**Finding the right pressure for a target lattice parameter b of Ga (Cmce)**

The question here: at what pressure does the lattice parameter b of Ga (Cmce) reach 7.6598 Å, within 0.0100 Å? We answer it with PBE calculations in VASP 6.6.1. Only the settings 0, 2, 4 and 8 GPa can actually be computed here.

We start at 0 GPa and get 7.7457 Å. We are too high at the moment. Recall that pressure usually shortens the lattice parameters. Following that, we try 4 GPa next, which gives 7.5880 Å. Drawing a straight line through the last two results, we expect the target at about 2.2 GPa. At 2 GPa, the nearest setting we can use, the result is 7.6571 Å. That is within the tolerance, so the search ends here after three runs.